You wanted to know which of the 13 crystals that contain magnesium has a minimum direct gap of 2.06 eV, within 0.10 eV. Since the minimum direct gap has to be calculated for one candidate at a time, I ran them one after another with HSE06@PBE in GPAW 26.7.0. The geometries come from an earlier relaxation with r2SCAN, not from these calculations.

I started from the known mean atomic mass of each candidate, listed in the table below.

```
candidate,structure,mean atomic mass (u)
Sr2MgGe2O7,P-42_1m,38.07
Mg3Te2Se,Imm2,67.85
MgHfIn2O6,P-3m1,52.84
Mg2SiSnN4,C2,31.43
MgGeP2,I-42d,39.72
Mg2Sb3AsO12,Cmm2,37.82
MgZnTe2,P3m1,86.22
MgRh2O4,spinel,42.02
MgGeO3,Pnma,28.99
MgHfCdGeO6,R3,48.38
MgSe,NiAs type,51.64
MgZnSe2,P3m1,61.91
Mg3ZnSi2Sn2O12,P1,31.19
```

For crystals that contain magnesium, earlier results show the mean atomic mass and minimum direct gap mostly move in opposite directions: where the mean atomic mass is higher, the minimum direct gap is mostly smaller. That guided the choice.

The first candidate was MgSe, with a minimum direct gap of 3.39 eV. That is too high, so next I took a crystal with a higher mean atomic mass: Mg3Te2Se, whose mean atomic mass is 67.85 u. It gave 2.97 eV. To bring the value down, the next candidate needed a higher mean atomic mass, so I took MgZnTe2 (86.22 u), which gave 2.08 eV. That makes this crystal the one being looked for, and the search stops here.